**Search among crystals of space group R-3m for a wanted effective electron mass**

Target effective electron mass 4.0 mₑ, tolerance 0.1 mₑ, among 13 crystals of space group R-3m. Calculations one candidate at a time, PBEsol in VASP 6.6.1. Minimum direct gap of each candidate, from earlier calculations:

\begin{tabular}{lr}
\hline
candidate & minimum direct gap (eV) \\
\hline
ScGaIn2N4 & 1.26 \\
YSc2InN4 & 1.50 \\
NaYSe2 & 2.67 \\
RbNaI2O8 & 2.23 \\
Y4Ti3SnO14 & 3.03 \\
LaSiO & 0.80 \\
YSb5O12 & 3.31 \\
SiGe5N8 & 2.13 \\
SnCN2 & 1.42 \\
KRhO2 & 1.64 \\
TiSi3O8 & 4.35 \\
CsICl2 & 2.50 \\
Hf2AgN3 & 1.92 \\
\hline
\end{tabular}

The choice of candidate relies on earlier results for crystals of space group R-3m, in which a larger minimum direct gap mostly came with a larger effective electron mass.

1. First candidate: LaSiO, with an effective electron mass of 0.3 mₑ.
2. Since the value is below the target, YSb5O12 follows, with its larger minimum direct gap of 3.31 eV. It gives 1.3 mₑ.
3. Being below the target, this result points to a crystal with a larger minimum direct gap. TiSi3O8, whose minimum direct gap is 4.35 eV, gives 4.0 mₑ.

This crystal is the one sought. Search complete.